A target minimum direct gap for GaIn3Se3S (P3m1): search over the biaxial strain in the (0001) plane

For GaIn3Se3S (P3m1), a minimum direct gap of 0.745 eV is wanted, within 0.030 eV. The biaxial strain in the (0001) plane that gives it is found from LDA calculations in SIESTA. For the structures, an earlier relaxation with r2SCAN+D3(BJ) was used. The runs are limited to -2, -1, 0, +1 and +2 %.

A first run at −1 % gives 0.563 eV. This is too low. From one run, the direction is not known. So a second run is made at +1 %. It gives 0.219 eV. A straight line through the last two runs reaches the target at about −2.1 %. The nearest available setting is −2 %. It gives 0.761 eV. This lies within the tolerance of the target. The search is finished after three runs.

For reference, the runs are tabulated below in the sequence in which they were performed.

| strain (%) | minimum direct gap (eV) |
|---|---|
| −1 | 0.563 |
| 1 | 0.219 |
| −2 | 0.761 |